The aim here is to find the biaxial strain in the (0001) plane at which the minimum direct gap of BaSrTi2O6 (R3m) comes to 2.26 eV, within 0.01 eV. Each step is a PBEsol calculation run in Quantum ESPRESSO 7.5. Since calculations could be done at -2, -1, 0, +1 and +2 % only, the question must be answered among these values.

Starting at 0 %, we find 2.13 eV. Too low so far. Since one run alone does not show which way to go, a second one follows at +2 %, yielding 2.26 eV. That is close enough to 2.26 eV, and the search stops after two runs.